## Picking one of the films with (100) faces that contain oxygen by its band gap

Our question: which of 8 films with (100) faces that contain oxygen has a band gap of 2.583 eV, within 0.100 eV? We calculate the band gap for one candidate at a time, with PBE+D3 in CP2K. We already know the mean nearest-neighbour distance of every candidate from earlier calculations. Here they are.

```
candidate,crystal structure,film,mean nearest-neighbour distance (Å)
CsO2(100),I4/mmm,6.7 Å,1.9189
SnO2(100),rutile,7.2 Å,2.0628
Bi2SO2(100),I4/mmm,5.7 Å,2.4069
CuBiTeO(100),P4/nmm,4.0 Å,2.3037
Al2O3(100),C2/m,11.6 Å,1.7948
BAsO4(100),I-4,4.5 Å,1.5039
AlNO4(100),I-4,4.6 Å,1.4125
LaCuSeO(100),P4/nmm,6.1 Å,2.3495
```

For films with (100) faces that contain oxygen, past results show a trend. When the mean nearest-neighbour distance is larger, the band gap is mostly smaller. We let this guide the search.

The first candidate is CsO2(100). Its band gap comes out at 0.000 eV.

To bring the value up, the next candidate has a smaller mean nearest-neighbour distance: AlNO4(100) (1.4125 Å). The result is 3.023 eV.

Draw a straight line through the last two results. It puts the target at a mean nearest-neighbour distance of about 1.4862 Å. Of the candidates left, BAsO4(100) comes nearest, at 1.5039 Å. It gives 2.609 eV.

We have found the crystal we were looking for. The search is over.